The target is a volume per atom of 24.01 Å³ ± 0.02 Å³ for CdGeAsP (R3m). The strain along [0001] under uniaxial stress is varied, and each setting is evaluated with PBEsol in VASP. Calculations are available only at -3, -2, -1 and 0 %.

At 0 %, the first calculation yielded 24.21 Å³. It is known that stretching a crystal usually gives it more volume. Because the current value is too high, -2 % was chosen next, and it yielded 24.04 Å³. The step was too small. A run further along, at -3 %, resulted in 23.96 Å³. No setting meets the target. The target of 24.01 Å³ lies between the results for the neighbouring settings -3 % and -2 %, but neither is within the tolerance. The closest result, 24.04 Å³, was obtained with -2 %. Linear interpolation between the two results reaches the target at about -2.4 %.